# Candidate search for a specified Young's modulus among crystals that contain nickel

This search looked for a crystal among 11 crystals that contain nickel whose Young's modulus was 66 GPa to within 4 GPa. Each candidate was calculated separately with EAM in LAMMPS 22 Jul 2025. For each candidate, mean nearest-neighbour distance was available from earlier calculations and is shown here.

```
candidate    structure  mean nearest-neighbour distance (Å)
Ni3Au5            P4mm                               2.6346
NiCu2Ag         P4/mmm                               2.6491
CoNiCu2           P2/c                               2.5086
CoNiPdPt          P2/m                               2.6124
CoNi4Cu             Cm                               2.4867
Fe2CoNi2Pt3        R3m                               2.5350
Fe2Co2NiPt        Amm2                               2.4422
CoNiPt            I4mm                               2.4985
Fe3CoNiPt         Amm2                               2.5046
FeCoNi2          P-3m1                               2.5038
Co5NiCu2          P2/m                               2.4999
```

For crystals that contain nickel, earlier results indicated that Young's modulus mostly fell as mean nearest-neighbour distance rose, with a larger mean nearest-neighbour distance giving a lower Young's modulus. Candidates were chosen accordingly. CoNi4Cu was calculated first and gave 186 GPa. The result was above the target, so the next candidate had a larger mean nearest-neighbour distance. This was NiCu2Ag (2.6491 Å), which gave 65 GPa. With a result within the tolerance around the target of 66 GPa, this crystal was taken as the match after two runs.